Finding the thickness of a film with (111) faces at which W (Pm-3n) has the desired density of states near the Fermi level

For W (Pm-3n), the thickness of a film with (111) faces is sought at which the density of states near the Fermi level equals 1.423 states/eV per atom to within 0.030 states/eV per atom. The calculations use r2SCAN in VASP. The crystal structures had been relaxed beforehand with a different method, PBEsol. The runs are restricted to the settings 4, 5.5, 6.9 and 8.4 Å. Intermediate values cannot be computed.

Starting at 6.9 Å, the result is 0.901 states/eV per atom.

As the value is below the target and one run cannot show the direction, the next run is at 5.5 Å. The result is 0.998 states/eV per atom.

The last step did not go far enough. Continuing to 4 Å gives 1.410 states/eV per atom.

This is within the tolerance, and the search ends here.